Calculations with r2SCAN in the unnamed code were used to determine the share of Au replaced by Pd for which Au (fcc) reaches a volume per atom of 15.5 Å³, within 0.1 Å³. The available runs are restricted to 0, 25, 50, 75 and 100 %, and intermediate settings were not computed.

At 50 %, the starting point, the result is 16.2 Å³. This is too high, and since one run does not show which way to go, we made a second run at 75 %, which gives 15.5 Å³. This lies within the tolerance around the target of 15.5 Å³, so the search ends after two runs.